At which pressure the longitudinal speed of sound of NiSi2 (fluorite) reaches 7.7 km/s, within 0.1 km/s, is determined below by a series of PBEsol calculations in Quantum ESPRESSO. The available runs are restricted to the settings 0, 4, 8, 12 and 16 GPa.

The first run, at 0 GPa, gives 6.8 km/s. Because the initial run was made at the extreme setting and its value was too low, the search could continue in one direction only. At 8 GPa the value is 7.3 km/s. From the last two runs, a linear estimate puts the target at approximately 14.4 GPa. The next run is therefore at 16 GPa, the nearest setting available, and gives 7.7 km/s. With this result the target of 7.7 km/s is met within the tolerance, and the search ends.

The following table summarises every run in the order in which it was carried out.

\begin{tabular}{lr}
\hline
pressure (GPa) & longitudinal speed of sound (km/s) \\
\hline
0 & 6.8 \\
8 & 7.3 \\
16 & 7.7 \\
\hline
\end{tabular}